The aim is to find, among 10 crystals of the WC type, one with a minimum optical phonon frequency of 490.07 cm⁻¹, within 20.00 cm⁻¹. We calculate the minimum optical phonon frequency for one candidate at a time with PBE in GPAW.

Here is the mean nearest-neighbour distance for each candidate, taken from earlier calculations.

| candidate | mean nearest-neighbour distance (Å) |
|---|---|
| TiAl | 2.857 |
| ZrGa | 2.984 |
| LiMg | 3.105 |
| TaC | 2.276 |
| TiCu | 2.713 |
| TaN | 2.237 |
| TaAs | 2.633 |
| TaP | 2.543 |
| WN | 2.200 |
| CoCu | 2.503 |

Since earlier results for crystals of the WC type show a larger mean nearest-neighbour distance mostly going with a lower minimum optical phonon frequency, the search follows that pattern when choosing candidates.

Starting with TiAl, we get 179.42 cm⁻¹. The result is below the target, so the next candidate should have a smaller mean nearest-neighbour distance. TaC, with 2.276 Å, comes out at 490.01 cm⁻¹. So this is the crystal we were looking for.